# Screening of crystals of two elements for a specified electronic permittivity

The task is to find which of 14 crystals of two elements has an electronic permittivity of 9.60, to within 0.30. The electronic permittivity is calculated for one candidate at a time with LDA in Quantum ESPRESSO. Relaxed structures from PBE served as the starting point for these calculations. Values of minimum direct gap from earlier calculations are available for all candidates and are given here.

| candidate | structure | minimum direct gap (eV) |
|---|---|---|
| BAs | wurtzite | 2.055 |
| BN | zinc blende | 8.704 |
| Ge3N4 | I-43d | 1.623 |
| LiI | wurtzite | 4.062 |
| HfO2 | P4_2/mnm | 3.804 |
| SiO2 | P3_221 | 5.767 |
| B6Sb | R-3m | 2.307 |
| BP | wurtzite | 2.709 |
| La2O3 | P-3m1 | 3.845 |
| AlAs | zinc blende | 1.546 |
| BN | wurtzite | 8.111 |
| SiO2 | P3_121 | 5.767 |
| GaP | zinc blende | 1.355 |
| Si3N4 | I-43d | 4.067 |

The selection draws on earlier results for crystals of two elements, in which a larger minimum direct gap has mostly been accompanied by a lower electronic permittivity.

1. Starting with HfO2, the electronic permittivity comes out at 4.65.
2. Next comes GaP, chosen for its smaller minimum direct gap of 1.355 eV because the last result was too low, and it yields 11.36.
3. The straight line through the two latest results meets the target at a minimum direct gap of about 1.997 eV. Among the remaining crystals BAs, with 2.055 eV, is closest, and its result is 9.68.

That matches the target of 9.60, so this is the crystal being looked for.